Search for a specific band gap among films that contain aluminium

Which of the 11 films that contain aluminium has a band gap within 0.10 eV of 2.69 eV? I calculated the candidates in turn with PBE, using Quantum ESPRESSO.

Listed here is the mean nearest-neighbour distance of each candidate, as obtained in earlier calculations.

| candidate | crystal structure | film | mean nearest-neighbour distance (Å) |
|---|---|---|---|
| Al3Cu(11-20) | R-3m | 7.1 Å | 2.6105 |
| LaAlO3(100) | I4/mcm | 5.4 Å | 1.9609 |
| Al2O3(0001) | R-3c | 4.4 Å | 1.7534 |
| ZrAl3(100) | I4/mmm | 5.9 Å | 2.7795 |
| ScAlO3(001) | C2/m | 5.8 Å | 1.8158 |
| AlP(10-10) | wurtzite | 6.7 Å | 2.3156 |
| AlIn4P5(11-20) | R3m | 4.1 Å | 2.4538 |
| ScAl2N3(0001) | P-3m1 | 12.7 Å | 2.0057 |
| Al3Pt2(10-10) | P-3m1 | 3.7 Å | 2.4818 |
| AlNiCu(100) | I4mm | 7.4 Å | 2.4563 |
| Sc2AlN3(001) | Immm | 4.6 Å | 2.0965 |

Among films that contain aluminium, a larger mean nearest-neighbour distance has generally gone together with a smaller band gap in earlier results. The selection here is guided accordingly.

The first candidate is ZrAl3(100), with a calculated band gap of 0.00 eV. Since the result is below the target, I chose a crystal with a smaller mean nearest-neighbour distance, namely Sc2AlN3(001) (2.0965 Å), which gave 0.00 eV. That is too low, so the next candidate should have a smaller mean nearest-neighbour distance: ScAlO3(001), at 1.8158 Å. It gave 3.41 eV. A linear estimate from the last two results points to a mean nearest-neighbour distance near 1.8751 Å. The closest remaining candidate is LaAlO3(100), at 1.9609 Å, which gives 3.56 eV. Contrary to the expected trend, LaAlO3(100) took the result further from the target. The mean nearest-neighbour distance alone does not decide the outcome. Since the result is above the target, I chose a crystal with a larger mean nearest-neighbour distance, namely ScAl2N3(0001) (2.0057 Å), which gave 2.63 eV. With this result, the crystal sought has been found, after five runs.